We searched 10 crystals that contain tantalum for a crystal whose effective electron mass equals 0.627 mₑ to within 0.030 mₑ, calculating one candidate at a time with PBE in CP2K. Prior to these calculations, the structures were relaxed with LDA. Previously calculated values of the band gap for the candidates are summarised below.

```
candidate     structure  band gap (eV)
NaLiTa2O6          Cmmm          2.438
TaNbCu2O6           R32          0.524
Na3Ta2SbO9        P-3m1          3.321
Na2TaNbO6            R3          2.833
LuY2ScTa4O16         C2          3.896
Cs2RbTaO8         I-42m          3.631
K2TaNbO6            R3m          1.974
Li2TaNbO6           R-3          2.968
Ba2TaBiO6          I4/m          2.645
Li2TaNbO6        P4/mmm          1.633
```

Earlier results for crystals that contain tantalum had shown a tendency for those with a larger band gap to have a larger effective electron mass as well, and the search made use of this.

The first candidate was LuY2ScTa4O16, for which the effective electron mass came out as 1.473 mₑ. As the last result was too high, the search moved to a smaller band gap and took Li2TaNbO6 (P4/mmm) (1.633 eV), giving 0.399 mₑ. A linear estimate from the two most recent results put the target near a band gap of 2.113 eV. The closest remaining candidate was K2TaNbO6, with 1.974 eV, which yielded 0.421 mₑ. Since the value fell short of the target, the next candidate had a larger band gap. This was NaLiTa2O6 (2.438 eV), which gave 0.445 mₑ. The result was too low, so a crystal with a larger band gap was chosen next: Li2TaNbO6 (R-3), with a band gap of 2.968 eV. It gave 0.636 mₑ. This crystal met the requirement, and the search ended after five runs.